## Which of the crystals with the half-Heusler structure that contain arsenic has the wanted volume per atom

Here we look for a crystal among 8 crystals with the half-Heusler structure that contain arsenic with a volume per atom of 17.47 Å³, within 0.10 Å³, calculating the volume per atom with r2SCAN in VASP candidate by candidate.

Each candidate's mean atomic mass is already available, as listed here.

```
candidate,mean atomic mass (u)
ZrIrAs,119.5
ZrRhAs,89.7
ZrCoAs,75.0
VNiAs,61.5
TiIrAs,105.0
TaRuAs,119.0
HfIrAs,148.5
ScNiAs,59.5
```

For crystals with the half-Heusler structure that contain arsenic, earlier results point to a simple pattern: the mean atomic mass and the volume per atom tend to rise together. A higher mean atomic mass mostly means a larger volume per atom, and the choice follows from that. The first candidate is TiIrAs, and its volume per atom comes out as 17.16 Å³. That is below the target. Next comes TaRuAs, with a higher mean atomic mass of 119.0 u, and it gives 17.47 Å³. That is close enough to 17.47 Å³, which makes this the crystal the search was after.